### Finding the pressure that gives Sr3ZrHfTiO9 (Amm2) the wanted band gap

The goal is a band gap of 3.121 eV for Sr3ZrHfTiO9 (Amm2), within 0.008 eV. We change the pressure and calculate the band gap with r2SCAN, using VASP. The available settings are 0, 3, 6 and 12 GPa. No other values can be used.

First we calculate at 0 GPa. This gives 3.038 eV. The result of the first run, at an end setting, is too low. This leaves settings on one side only. So 6 GPa is the next choice. It gives 3.124 eV. The result is within the tolerance. The search is done.